We sought the crystal among 11 crystals that contain aluminium whose band gap is 4.510 eV, within 0.100 eV. The band gap was calculated for one candidate at a time with PBEsol+D3(BJ) in GPAW. The crystal structures had been relaxed beforehand with a different method, PBE.

Each candidate is listed below with its known mean atomic mass.

| candidate | mean atomic mass (u) |
|---|---|
| AlInSbP (R3m) | 74 |
| Al2In3As4P (Cm) | 73 |
| Na2AlGaSi4O12 (C2) | 22 |
| Al2Ga4As3P2N (C2) | 53 |
| Al2InAs3 (Imm2) | 66 |
| Li4AlAu2Pb (R3m) | 82 |
| AlGa5P2N4 (Cm) | 41 |
| AlP (wurtzite) | 29 |
| AlB2Sb3 (P3m1) | 69 |
| AlGa3O6 (R3) | 33 |
| Al7GaN8 (Pm) | 23 |

Earlier results for crystals that contain aluminium show that those with a higher mean atomic mass mostly have a smaller band gap. This trend guides the choice of candidates.

The first candidate was AlInSbP, with a band gap of 0.000 eV.

The last result fell short of the target. We therefore moved to a lower mean atomic mass and calculated Na2AlGaSi4O12 (22 u), obtaining 4.549 eV.

It is therefore the crystal that was looked for. The search required two runs.